**Which of the magnesium-doped crystals that contain oxygen has the desired change in volume per atom?**

Calculations with PBEsol in VASP are used to identify which of 12 magnesium-doped crystals that contain oxygen reaches a change in volume per atom of 1.663 %, within 0.100 %, by taking the candidates one at a time.

Each candidate's distance to the site's neighbours is available from earlier calculations, and the table that follows sets these values side by side.

| candidate | crystal structure | defect | mean distance to neighbours (Å) |
|---|---|---|---|
| NaNO3 | R-3c | Mg-doped, cell of 40 atoms | 2.11 |
| TiVO3 | R3c | Mg-doped, cell of 40 atoms | 2.06 |
| LaYAl2O6 | R32 | Mg-doped, cell of 40 atoms | 2.01 |
| Li3TaO4 | I-43m | Mg-doped, cell of 32 atoms | 2.10 |
| NaLiTaNbO6 | R3 | Mg-doped, cell of 40 atoms | 2.16 |
| NaBiO3 | R-3 | Mg-doped, cell of 30 atoms | 2.18 |
| GaInO3 | R32 | Mg-doped, cell of 40 atoms | 2.13 |
| ZnSnO3 | R32 | Mg-doped, cell of 40 atoms | 2.11 |
| TiMnO3 | R3c | Mg-doped, cell of 40 atoms | 2.10 |
| YTaO4 | C2/c | Mg-doped, cell of 24 atoms | 2.34 |
| LaAl2BiO6 | R32 | Mg-doped, cell of 40 atoms | 2.16 |
| ZnN2O6 | Pa-3 | Mg-doped, cell of 36 atoms | 2.10 |

For magnesium-doped crystals that contain oxygen, earlier results suggest that the distance to the site's neighbours and the change in volume per atom tend to move in opposite directions: a larger distance to the site's neighbours mostly comes with a smaller change in volume per atom. This guides the choice of candidates.

Our first calculation is for Mg-doped NaBiO3, and it returns a change in volume per atom of −2.488 %.

Being below the target, the result points toward a smaller distance to the site's neighbours, so we calculate Mg-doped TiVO3 (2.06 Å) and find 0.271 %.

Because the last value is too low, the next candidate should have a smaller distance to the site's neighbours. Mg-doped LaYAl2O6, at 2.01 Å, is chosen and yields 1.638 %.

Because this result meets the target of 1.663 % within the tolerance, this crystal is the one the search was after.